The question to be answered is which of 14 point defects in crystals that contain iridium has a defect formation energy of 2.27 eV, within 0.20 eV. The defect formation energy is calculated for one candidate at a time with SevenNet-0 in SevenNet.

Earlier calculations provide the maximum shift of a host atom for every candidate, as given in the following table.

```
candidate    crystal structure                                                            defect  max. shift of a host atom (Å)
Ga3Co2Ir                P4/mmm                                      Ir vacancy, cell of 23 atoms                            0.1
CuPdIr2B2                   Cc  Cu-on-B antisite (next to 1 Cu, 4 Ir and 2 Pd), cell of 24 atoms                            0.3
Hf2IrRe                Heusler                               Ir-on-Re antisite, cell of 32 atoms                            0.0
SrScIr4                  F-43m                                      Sr vacancy, cell of 23 atoms                            0.4
Al6Co2Ni3Ir             I4/mmm                Al-on-Ni antisite (14-fold site), cell of 24 atoms                            0.1
Li2IrReO6                  R-3                                      Re vacancy, cell of 39 atoms                            1.1
TaCo2Ir                 P4/mmm                                      Ta vacancy, cell of 31 atoms                            0.1
Ir                         fcc                                  N interstitial, cell of 28 atoms                            0.2
IrBiO4                    C2/c                                  H interstitial, cell of 37 atoms                            0.5
HfIrRu2O8                 Pmmm                        O vacancy (next to 3 Ru), cell of 23 atoms                            0.3
Sr3Ir2O7                  Ccce                         O vacancy (site 1 of 3), cell of 47 atoms                            0.7
MgIr2O4                 spinel                               Mg-on-Ir antisite, cell of 28 atoms                            0.1
NiIr2Si6                I4/mmm                                      Ni vacancy, cell of 35 atoms                            0.2
RhIrO4                    Cmmm                                  N interstitial, cell of 25 atoms                            1.0
```

The selection is guided by earlier results for point defects in crystals that contain iridium, in which a larger maximum shift of a host atom mostly accompanies a higher defect formation energy.

The first candidate is the Al-on-Ni antisite in Al6Co2Ni3Ir, and its defect formation energy is found to be 0.70 eV.

This is too low, so a crystal with a larger maximum shift of a host atom is taken next: the Cu-on-B antisite in CuPdIr2B2, whose maximum shift of a host atom is 0.3 Å. It gives 2.26 eV.

This crystal meets the target within the tolerance, and no further candidates are examined after two runs.